# Strain along [0001] under uniaxial stress and the density of SrGaSnH (P3m1)

We search for the strain along [0001] under uniaxial stress that brings the density of SrGaSnH (P3m1) to 5.16 g/cm³ within 0.01 g/cm³, using PBE+D3 in SIESTA 5.4.2. We can run calculations only at 0, +1.5, +3 and +4.5 %.

Starting at +3 %, the result is 5.07 g/cm³. The current result is too low, and stretching a crystal usually lowers its density. The search therefore tries 0 % next and obtains 5.18 g/cm³. The target lies between the results at 0 % and +3 %, so the next run uses +1.5 %, between them. It gives 5.13 g/cm³. The available settings do not include one that hits the target. Settings 0 % and +1.5 % are adjacent and their results enclose 5.16 g/cm³, but both miss the tolerance. Setting 0 % gives the closer value, 5.18 g/cm³. A straight line through the two results crosses the target at about +0.6 %.